### ZnGeO2 (Cmc2_1): finding the pressure that gives the wanted lattice parameter c

I looked for the pressure that gives ZnGeO2 (Cmc2_1) a lattice parameter c of 9.2557 Å, allowing 0.0050 Å either way. The calculations use rev-vdW-DF2 in VASP. The available runs cover 0, 1.5, 3 and 4.5 GPa and nothing in between.

At 0 GPa the result is 9.3164 Å.

With the value too high, I used what is known from physics: pressure usually shortens the lattice parameters. That pointed me to 3 GPa, and the run gave 9.2553 Å. This lies close enough to the target of 9.2557 Å, and I stopped after two runs.